Matching a wanted density within crystals that contain aluminium

Question: which of 14 crystals that contain aluminium has a density of 4.01 g/cm³, within 0.30 g/cm³? The density is calculated one candidate at a time with MACE-MPA-0 in MACE. Candidates with their known mean atomic mass:

```
candidate,structure,mean atomic mass (u)
AlInAg2Te4,I-4,108.5
Al2Ni2CuIr,P-4m2,71.2
BeAl,CsCl type,18.0
AlIn4N5,R3m,55.6
Mg5ZnAl3GaO12,Cm,24.1
LaAlSnPbO6,F-43m,58.8
NbAlN,P31m,44.6
AlInBi2,P-4m2,139.9
Al2Cd3Pt3,Pmm2,122.1
AlRe2,I4/mmm,133.1
TiAlBi2O6,Amm2,58.9
AlInCu2O4,P2/m,41.6
ScAlN2,C2/m,25.0
KTaAl2O6,P4mm,37.0
```

Earlier results for crystals that contain aluminium show that those with a higher mean atomic mass mostly have a higher density. This guides the choice of the next candidate.

First candidate: Al2Ni2CuIr, density 7.64 g/cm³. Above target. Next is Mg5ZnAl3GaO12, with a lower mean atomic mass of 24.1 u: 3.62 g/cm³. A straight line through the last two results puts the target at a mean atomic mass of about 28.7 u. Nearest remaining: ScAlN2 (25.0 u), which gives 4.13 g/cm³. That is within the tolerance around the target of 4.01 g/cm³, so this crystal is the answer. The search took three runs.